Tuning the lattice parameter c of SiO2 (rutile) by pressure

Goal: find the pressure that brings the lattice parameter c of SiO2 (rutile) to 2.672 Å, give or take 0.001 Å. Method: SevenNet-l3i5+D3(BJ), code: SevenNet 0.13.0. Calculations can be done at 0, 3, 6, 9 and 12 GPa, and at no other setting.

Starting point: 0 GPa, which gives 2.684 Å. The value so far is too high. Since pressure usually shortens the lattice parameters, the next setting to try is 6 GPa, which gives 2.673 Å. That is within the tolerance, so the search ends here.